### Locating the biaxial strain in the (100) plane at which NiCu3Ag2Sn2 (Pm) attains a given volume per atom

The aim here is to find the biaxial strain in the (100) plane for which NiCu3Ag2Sn2 (Pm) has a volume per atom of 15.72 Å³, within 0.02 Å³, using PET-OMat-S calculations in UPET. Runs are limited to -3, -1.5, 0, +1.5 and +3 %, and no intermediate settings are available.

At 0 %, the starting point, the result is 15.83 Å³. Physically, stretching a crystal usually gives it more volume. As the value so far is too high, the next run was made with -3 %, which yields 15.62 Å³.

From the last two runs, a linear estimate puts the target at roughly -1.6 %. The run at -1.5 %, the nearest available setting, gives 15.71 Å³. The target value is thus reached within the tolerance, and the search ends at this point.